Which of these 17 crystals that contain chlorine has a band gap of 5.11 eV? We accept anything within 0.20 eV and check candidates one by one with PBE+D3(BJ) calculations in VASP.

We start from what earlier calculations tell us about the formation energy of each candidate:

```
candidate   structure  formation energy (eV/atom)
BaCl2        fluorite                       −2.72
Mg2BrCl3          P-1                       −1.93
ZnCd2Cl6         C2/m                       −1.17
LaTaCl8            P2                       −1.78
NbMoN2Cl2       P-6m2                       −0.16
ZrHfBr4Cl4         P2                       −1.79
NiRhCl6            C2                       −0.67
TaSbP2Cl2       P-6m2                       −0.30
HgPCl             R3m                       −0.12
Zn2BrCl3         P3m1                       −1.13
ZnCuAsCl           Cm                       −0.15
ZrBr3Cl            P1                       −1.70
ScTaP2Cl2        P2/m                       −0.76
HfTiBr5Cl3         P1                       −1.62
CdHgBr2Cl2     P2_1/m                       −0.88
GaCuCl4          C2/m                       −0.88
In4I3Cl          P3m1                       −0.61
```

Among crystals that contain chlorine, earlier results show that a higher formation energy mostly comes with a smaller band gap. This guides which candidate we try next.

First up is ZnCd2Cl6, with a band gap of 3.55 eV. This is below the target. The next crystal is ZrHfBr4Cl4, whose formation energy of −1.79 eV/atom is lower. It gives 2.90 eV. ZrHfBr4Cl4 doesn't follow the rule of thumb, since its result lies further from the target. So there is more to it than the formation energy. With the value below the target, BaCl2 is tried next for its lower formation energy of −2.72 eV/atom. The result is 5.55 eV. Too high. Mg2BrCl3, whose formation energy is −1.93 eV/atom, is higher in formation energy and gives 5.09 eV. This result is close enough to 5.11 eV, which makes it the crystal we were after.